**Al3InN4 (P3m1): tuning the band gap through the pressure**

Calculations with GLLB-SC in GPAW are used to find a pressure for Al3InN4 (P3m1). At that setting, the band gap should equal 2.773 eV within 0.008 eV. The crystal structures had been relaxed beforehand with PBEsol. The choice of setting is limited. A run can be made at 0, 5, 10 and 15 GPa only.

The search starts at 0 GPa, which gives 2.652 eV. The value from the first run is too low. That run used the outermost setting, so nothing lies further in that direction. We therefore turn to 5 GPa, and obtain 2.715 eV. A linear estimate from the last two results points to about 9.6 GPa. We take the closest setting, 10 GPa, and obtain 2.768 eV. That value falls within the tolerance, and the search stops here.